I had 12 crystals of space group R-3 that contain oxygen and wanted one with a mean nearest-neighbour distance of 2.21 Å, give or take 0.01 Å. Using SevenNet-l3i5 in SevenNet, I calculated the mean nearest-neighbour distance for one candidate after another.

I started from the known mean atomic mass of each candidate:

```
candidate      mean atomic mass (u)
MgGeO3                        28.99
NbCu2BiO6                     52.50
ScGaO3                        32.54
Na2Ca6BiSbO12                 36.78
Pr2TiAlO6                     45.27
CoSnO3                        45.13
La2AlGaO6                     47.05
Sr2LaRuO6                     51.12
KTaO3                         53.61
Na2Pb6BiSbO12                 82.36
La2HfPbO6                     75.95
ScAlO3                        23.99
```

In earlier results for crystals of space group R-3 that contain oxygen, a higher mean atomic mass is mostly paired with a larger mean nearest-neighbour distance. I used that pattern to decide which candidate to try.

I started with ScAlO3, which gives 1.94 Å.

Since the value is too low, I chose La2HfPbO6, with a mean atomic mass of 75.95 u, which is higher. The result is 2.20 Å.

That value is what I was looking for, so the search ends with this crystal.